Screening crystals that contain cobalt for a target elastic constant C44

Sequential MACE-MPA-0 calculations in MACE are used to identify, among 15 crystals that contain cobalt, a crystal with an elastic constant C44 of 78.17 GPa within 4.00 GPa. Previously calculated volumes per atom for all candidates are as follows.

```
candidate,structure,volume per atom (Å³)
Al6CoPt,P-6m2,14.95
GaCoNiCu,F-43m,11.78
InFe2Co4Si,R-3m,12.19
Al2CoNi3,P4mm,11.60
Co3Cu2Pt3,R3m,13.38
CrCoTeSe,P3m1,18.26
Co8Si7Ge,R3,10.93
TiCoCu2,P4mm,12.68
MgTi4CoO8,F-43m,11.17
InFeCo2,Heusler,13.36
TiAlCo4,F-43m,12.15
CoAuSn,I4/mmm,17.57
CoCuPt,P3m1,13.25
TiCo4W,R-3m,12.28
Nb5Co11,P4mm,12.81
```

Candidates are ordered using a trend found earlier for crystals that contain cobalt, in which a larger volume per atom mostly goes with a lower elastic constant C44.

Starting with Al2CoNi3, the elastic constant C44 is 124.35 GPa. The next candidate, Al6CoPt, has a larger volume per atom of 14.95 Å³, chosen because the last result was too high. Its result is 33.25 GPa. A straight line through the last two results places the target at a volume per atom of about 13.30 Å³. The closest remaining candidate is CoCuPt (13.25 Å³), which gives 58.57 GPa. Linear estimate: volume per atom of about 11.93 Å³. Among the remaining candidates, GaCoNiCu (11.78 Å³) is nearest and yields 108.61 GPa. Assuming a straight line through the last two results, the target lies at a volume per atom of about 12.67 Å³. TiCoCu2 (12.68 Å³) is closest and yields 67.71 GPa. A linear estimate in volume per atom gives about 12.45 Å³. The best match left is TiCo4W (12.28 Å³), with 80.63 GPa. As this result lies within tolerance of the target value, this crystal is the one sought.